**Target density of SrSnO3 (Imma): determination of the strain along [010] under uniaxial stress**

Calculations with MACE-MPA-0 in MACE determine the strain along [010] under uniaxial stress at which the density of SrSnO3 (Imma) comes to 6.03 g/cm³, within 0.01 g/cm³. The choice of setting is restricted to 0, +1.2, +2.4 and +3.6 %.

The first run, at 0 %, gives 6.15 g/cm³. So far the value is too high, and stretching a crystal usually lowers its density. This points to +2.4 %, which gives 6.07 g/cm³.

The last two runs, joined by a straight line, reach the target at about +3.6 %. The run at +3.6 %, the nearest setting, yields 6.03 g/cm³. The result is within the tolerance, so the search stops here, after three runs.